Matching the mean nearest-neighbour distance of Ta7WSi2C6 (Cm) to a target value through the strain along [001] under uniaxial stress

Calculations with PBE in GPAW 26.7.0 are used to find the strain along [001] under uniaxial stress at which Ta7WSi2C6 (Cm) has a mean nearest-neighbour distance of 2.155 Å, to within 0.001 Å. Calculations are available for -1.6, -0.8, 0, +0.8 and +1.6 % only.

A first run at 0 % gives 2.152 Å. The result is too low, and stretching a crystal usually moves its atoms apart. The next setting is therefore +0.8 %, for which 2.156 Å is obtained. This is within the tolerance, and the search is ended. For exactly 2.155 Å, interpolation between the runs suggests a setting of about +0.600 %.